We want to find the biaxial strain in the (0001) plane that brings the strain normal to the plane of Hf9W4S (P6_3/mmc) to -0.69 %, with a tolerance of 0.20 %, using PBEsol calculations in VASP. In this exercise the calculations can be carried out only at the settings -2, -1, +1 and +2 %, so the answer must be chosen from among these values.

The first run, at -1 %, gives 0.96 %. So far the value is too high. Since a crystal that is stretched in a plane usually gets thinner across it, the next setting should lie on the side that corrects this, and we therefore try +1 %, which gives -0.82 %. This is within the tolerance of the target, so the search ends here. To hit -0.69 % exactly, interpolation between the runs suggests a setting of about +0.85 %.